A density of 6.358 g/cm³, within 0.100 g/cm³, is the target of this search among 10 crystals that contain carbon. For each candidate, the density is obtained from a separate PBE calculation in CP2K. The candidates are listed below together with their mean atomic mass, which is known beforehand.

| candidate | structure | mean atomic mass (u) |
|---|---|---|
| TiSiC2 | R3m | 24.99 |
| Si2PbC3 | P3m1 | 49.90 |
| Si2SnCO8 | Immm | 26.24 |
| Si11C | Cm | 26.75 |
| Si4SnPbC4 | Imm2 | 48.63 |
| Cr2AlC | P6_3/mmc | 35.75 |
| Sn2Se6C | C222 | 80.36 |
| Ti4Nb4C5 | Cm | 47.93 |
| Hf2Si3Ge4C | R3m | 74.38 |
| TaMoSnC | Pmm2 | 101.91 |

For crystals that contain carbon, it is known from earlier results that a higher mean atomic mass is mostly accompanied by a higher density. This trend is used to select the next candidate.

The first candidate is TaMoSnC, for which a density of 9.117 g/cm³ is obtained. This result is above the target, so a crystal with a lower mean atomic mass is taken next: Hf2Si3Ge4C, whose mean atomic mass is 74.38 u. It gives 6.808 g/cm³. A lower mean atomic mass is sought in the next candidate because the last result lies above the target. This leads to Si2PbC3, with 49.90 u, which gives 6.295 g/cm³. This is within the tolerance around the target of 6.358 g/cm³, so this crystal is the one sought. The search is ended after three runs.